The task was to find which of 15 crystals that contain aluminium had an elastic constant C33 of 653 GPa, within 10 GPa. The elastic constant C33 was calculated with PET-MAD-S 1.6 in UPET for one candidate at a time.

Before the search began, we collected the volume per atom of each candidate from earlier calculations, as shown in the table.

| candidate | volume per atom (Å³) |
|---|---|
| Al3Ga2As4P (I-4m2) | 22.4 |
| AlPbS2F (P4/mmm) | 17.6 |
| AlGa2N3 (P3m1) | 11.1 |
| AlInP2 (P-4m2) | 23.0 |
| GaAlP2 (P3m1) | 20.4 |
| AlB6P7 (R3m) | 12.7 |
| Al2Ga3BiN6 (P3m1) | 12.3 |
| Al3Ga2As3N2 (R3m) | 17.6 |
| Sc2AlN3 (P4/mmm) | 10.4 |
| Al2GaIn2As5 (R3m) | 25.1 |
| AlInB2N4 (R3m) | 9.3 |
| AlCd2AgSe4 (I-42m) | 26.6 |
| GaAlSb2 (P3m1) | 29.2 |
| AlIn4As5 (R3m) | 27.3 |
| Al4As3P (P-4m2) | 22.3 |

We used a trend seen in earlier results for crystals that contain aluminium: a larger volume per atom mostly went with a lower elastic constant C33.

1. The calculation for the first candidate, Al3Ga2As3N2, gave 219 GPa.
2. With the result too low, we chose AlInB2N4, whose volume per atom of 9.3 Å³ was smaller. Its calculation gave 653 GPa.

This was the crystal we had been looking for, and the search ended there.